Screening crystals that contain calcium for a chosen minimum direct gap

Task: find which of 10 crystals that contain calcium had a minimum direct gap of 4.737 eV, within 0.200 eV. The minimum direct gap was calculated with G0W0@PBE in ABINIT, one candidate at a time. Before these runs, the structures had been relaxed using LDA. The table gives the known mean atomic mass of every candidate.

```
candidate	structure	mean atomic mass (u)
BaCa2As2	P-3m1	73
BaCa2Sb2	P-3m1	92
BaCa2Bi2	P-3m1	127
CaO	rock salt	28
CaTiO3	P4mm	27
CaZnO2	P3m1	34
CaLiBi	half-Heusler	85
CsCaH3	cubic perovskite	35
CaF2	fluorite	26
CaSnO3	R3m	41
```

Among crystals that contain calcium, a higher mean atomic mass had mostly gone with a smaller minimum direct gap in earlier results. The search was steered by this. A first calculation on CaLiBi gave a minimum direct gap of 2.407 eV. Result too low. Moved to a lower mean atomic mass with CaSnO3 (41 u): 4.604 eV. Its result lay within the tolerance, so this was the crystal looked for. The search ended after two runs.